Searching over the strain along [001] under uniaxial stress for a target transverse strain in SrS (rock salt)

In this example we ask at which strain along [001] under uniaxial stress the transverse strain of SrS (rock salt) reaches 0.126 %, within 0.010 %. We answer the question with calculations using PBEsol in VASP. The available settings are limited to -1, -0.5, +0.5 and +1 %, and the answer must be sought among these.

The first run, at −0.5 %, gives 0.066 %. The current value is too low. From physics we expect the following: a crystal that is stretched in one direction usually shrinks across it. Following this, we continue with −1 % and obtain 0.132 %. The value agrees with the target of 0.126 % within the tolerance, which concludes the search after two runs.